Among 9 crystals of three elements, find one with an effective electron mass of 0.74 mₑ (tolerance 0.04 mₑ). Calculations: PBE in CP2K, one candidate per run.

The minimum direct gap of every candidate is already known from previous calculations:

| candidate | structure | minimum direct gap (eV) |
|---|---|---|
| LuScO3 | R3m | 3.39 |
| YGa4N5 | Immm | 0.50 |
| ZnIn2O4 | spinel | 1.13 |
| HfS2O6 | Pa-3 | 3.89 |
| GeAs2S4 | Pnma | 0.95 |
| Al5BiSb4 | R3m | 0.77 |
| KCaF3 | cubic perovskite | 6.31 |
| ZrHfO4 | P2_1 | 3.74 |
| PtPbBr6 | R-3m | 1.14 |

Earlier results for crystals of three elements show that a larger minimum direct gap mostly goes with a larger effective electron mass, which guides the choice here.

First candidate GeAs2S4, result 0.29 mₑ.

As the value fell short of the target, LuScO3, whose minimum direct gap is larger at 3.39 eV, was calculated next and gave 0.91 mₑ.

Too high. A smaller minimum direct gap should help, so PtPbBr6 (1.14 eV) comes next and yields 0.56 mₑ.

The search stops here with no candidate found. Both the data so far and the guiding rule point to a minimum direct gap between 1.14 eV and 3.39 eV. No untried crystal has one in that range. The closest after three runs was the value for LuScO3, 0.91 mₑ.